This search looks for the strain along [1-100] under uniaxial stress that brings the mean nearest-neighbour distance of Ga3In3AsP5 (P3m1) to 2.410 Å within 0.001 Å. All runs use PBEsol in VASP 6.6.1. The available settings are -2, -1, 0, +1 and +2 %, and runs at settings in between are not possible.

At 0 %, the first result is 2.418 Å. Our value at this stage is too high, and stretching a crystal usually moves its atoms apart. The next setting is therefore -1 %, with a result of 2.414 Å.

The linear estimate through the last two points is about -2.0 %. At -2 %, the nearest setting available, the result is 2.410 Å. With this result inside the tolerance, no further runs are needed.